### The longitudinal speed of sound of crystals that contain germanium: selecting a candidate with a desired value

The search covers 12 crystals that contain germanium, of which one with a longitudinal speed of sound of 5.132 km/s, to within 0.100 km/s, is required. Each candidate is calculated individually with PBE in VASP 6.6.1. Earlier calculations provide the mean nearest-neighbour distance for every candidate, as given in the following table.

```
candidate      structure  mean nearest-neighbour distance (Å)
SiGe               P-3m1                                2.411
HfGeO4              Pmmm                                1.983
Ni2SiGe             Pmm2                                2.368
Hf4SiGeSn2O16       Pmmm                                1.960
Ge2SeS            P4/mmm                                2.778
MgTiGeSnO6            R3                                2.005
HfGeO4              Cmmm                                1.959
PtGe           CsCl type                                2.764
SiGeO4             F-43m                                1.635
CeNi2SiGe           I4mm                                2.490
Ge2SnPb            P-4m2                                2.726
Pd2SiGe           P4/mmm                                2.650
```

Previous results for crystals that contain germanium indicate that the longitudinal speed of sound is mostly lower where the mean nearest-neighbour distance is larger. This relation informs the selection.

HfGeO4 (Cmmm) is calculated first and gives 6.767 km/s.

Since the value exceeds the target, the next candidate should have a larger mean nearest-neighbour distance. The choice falls on Ni2SiGe (2.368 Å), which gives 5.301 km/s.

On a linear estimate, the target should be met at a mean nearest-neighbour distance near 2.415 Å. SiGe, with a mean nearest-neighbour distance of 2.411 Å, is the nearest of the remaining crystals and gives 6.185 km/s.

Contrary to the rule of thumb, the calculation for SiGe moves the result away from the target, so factors other than the mean nearest-neighbour distance must play a part. The search continues. Being too high, this value points to a crystal with a larger mean nearest-neighbour distance. Ge2SnPb, with 2.726 Å, is calculated next and gives 3.343 km/s.

Drawing a straight line through the two most recent results, the target corresponds to a mean nearest-neighbour distance of approximately 2.528 Å. The closest remaining candidate is CeNi2SiGe, at 2.490 Å, which gives 5.161 km/s.

This crystal thus satisfies the criterion, and the search ends here.